# Biaxial strain in the (010) plane as a control on the effective hole mass of K4BrCl3 (Pmmm)

I now ask what biaxial strain in the (010) plane brings the effective hole mass of K4BrCl3 (Pmmm) to 0.847 mₑ, allowing a tolerance of 0.005 mₑ. To find out, I carried out a series of LDA calculations in GPAW 26.7.0. Calculations are available only at the following settings: -2.4, -1.2, 0, +1.2 and +2.4 %.

At 0 %, the starting point, the result is 0.897 mₑ. As the value is too high and its dependence on the setting is not yet known, I made a second run at +1.2 %. It gives 0.923 mₑ.

The straight line through the previous two results meets the target near −2.3 %. I chose −2.4 % as the closest setting and obtained 0.848 mₑ. The result falls within the tolerance, and three runs were enough to reach it.